The aim is to find, among 12 crystals of three elements, one with an effective electron mass of 0.42 mₑ, within 0.01 mₑ. Candidates are calculated one after another with PBEsol in VASP 6.6.1.

Known values of the band gap, from earlier calculations, are listed for each candidate below.

```
candidate  structure  band gap (eV)
Sr3SO2         P-3m1          2.110
GaIn3S6           P1          1.122
AlNO4         P3_221          5.514
TiSi2O6         C2/c          3.461
Al2InP3        I-4m2          1.461
RbLuTe2         R-3m          1.161
K3LiO2         Pn-3m          1.611
Sn3CO8            C2          1.088
Ba4SeO3        Pm-3m          1.796
HfSnO4        I4_1md          2.234
Zn4S3O            Cm          0.687
K4SnO4         P-43m          2.554
```

For crystals of three elements, earlier results show that the effective electron mass is mostly larger where the band gap is larger. This helps in choosing which candidate to try.

The first candidate is Sn3CO8. Its effective electron mass comes out as 0.32 mₑ.

Since the value is too low, GaIn3S6 is chosen next for its larger band gap, 1.122 eV. It gives 0.20 mₑ.

Contrary to the rule of thumb, GaIn3S6 takes the value away from the target. So the band gap does not settle everything. The search proceeds. Since the value is too low, RbLuTe2 is chosen next for its larger band gap, 1.161 eV. It gives 0.42 mₑ.

This crystal meets the target, which ends the search after three runs.